## Finding the strain along [110] under uniaxial stress that gives Al3InAs4 (P-43m) a chosen volume per atom

The question is which strain along [110] under uniaxial stress gives Al3InAs4 (P-43m) a volume per atom of 24.328 Å³, with a tolerance of 0.010 Å³. Runs with PBE+D3 in GPAW 26.7.0 settle it. Our calculations admit no settings other than -1, -0.5, 0, +0.5 and +1 %.

The search opens with a run at +1 %. It yields 24.501 Å³. The value so far is too high. Since stretching a crystal usually gives it more volume, the next run moves to +0.5 %, which gives 24.445 Å³. From a linear estimate through the last two points, the target lies at about -0.54 %. At -0.5 %, the closest available setting, the calculation gives 24.328 Å³. The result is close enough to the target of 24.328 Å³, so no further run is needed.